The aim here is to find the biaxial strain in the (0001) plane at which GaIn3Se3S (P3m1) has a band gap of 0.58 eV, to within 0.02 eV, using PBE+D3(BJ) in VASP. The choice is restricted to the settings -1, -0.5, 0, +0.5 and +1 %, since runs are possible at these values only.

The first run, at 0 %, gives 0.40 eV. This is too low, and a single run does not show which way to go, so a second run follows at -1 %. It gives 0.59 eV. The result falls within the tolerance, which completes the search in two runs.